InB3N4 (P-43m): finding the biaxial strain in the (001) plane for a given density

For InB3N4 (P-43m), which biaxial strain in the (001) plane gives a density of 5.186 g/cm³, within 0.006 g/cm³? Each run is a GFN1-xTB calculation in tblite 0.8.0. Only the following settings are available: -0.75, 0, +0.75 and +1.5 %.

Start at 0 %. Result: 5.145 g/cm³. Because stretching a crystal usually lowers its density and the current value is too low, the next setting to try is −0.75 %. This yields 5.185 g/cm³. The tolerance is met. The search stops here.